The aim was to identify, among 13 crystals of space group Imm2 that contain sulfur, a crystal whose transverse speed of sound equals 1.87 km/s to within 0.04 km/s. Calculations at the Stillinger-Weber level were run with LAMMPS 22 Jul 2025 for one candidate at a time. The volume per atom of each candidate is known from earlier calculations and is listed below.

```
candidate   volume per atom (Å³)
ZnCd2S3                     23.0
Hg5TeSeS3                   27.2
Hg5TeSe2S2                  27.9
ZnHg2Te2S                   28.6
ZnCdHgS3                    23.1
CdHg2Te2S                   30.6
CdHg2S3                     25.0
Hg5SeS4                     25.7
Hg7Se6S                     27.7
ZnHg2TeS2                   26.0
ZnCd4Se2S3                  24.8
Hg5TeSe3S                   28.5
ZnCd2TeS2                   25.9
```

Since, for crystals of space group Imm2 that contain sulfur, a larger volume per atom has mostly been accompanied by a lower transverse speed of sound in earlier results, candidates are chosen with this in view.

The search was started with ZnCd2S3. Its transverse speed of sound was found to be 2.70 km/s.

A result above the target was obtained, so Hg7Se6S was selected, having a larger volume per atom of 27.7 Å³. The calculation gave 1.54 km/s.

A linear estimate from the last two results indicated a volume per atom of about 26.4 Å³. The nearest remaining candidate, ZnHg2TeS2 (26.0 Å³), yielded 1.86 km/s.

This crystal meets the tolerance and is recorded as the result of the search, which required three runs.